# Finding the strain along [010] under uniaxial stress that gives Al4SbAsP2 (Pmm2) a chosen volume per atom

At which strain along [010] under uniaxial stress does the volume per atom of Al4SbAsP2 (Pmm2) reach 23.214 Å³, to within 0.020 Å³? We answer this with r2SCAN calculations in VASP. Only the settings -2, -1, 0, +1 and +2 % are available for runs.

The search begins with a run at 0 %, which gives 23.091 Å³.

Our value is too low. It is known that stretching a crystal usually gives it more volume. Following that, we try +1 % and obtain 23.205 Å³.

That is within the tolerance, which ends the search after two runs.